Question: at which pressure does the lattice parameter b of Ba3ZrTi2O9 (Pmm2) reach 11.9368 Å, within 0.0090 Å? Calculations with PBEsol in VASP 6.6.1 answer it. The set of possible settings is fixed. It consists of 0, 2.5, 5 and 10 GPa.

At 10 GPa, the first run gives 11.8506 Å. Because pressure usually shortens the lattice parameters and the current value is too low, the next setting to try is 2.5 GPa. This yields 11.9791 Å. Draw a straight line through the last two results. It meets the target at roughly 5.0 GPa. Next run: 5 GPa, giving 11.9342 Å. The result is close enough to the target 11.9368 Å. No further run is needed.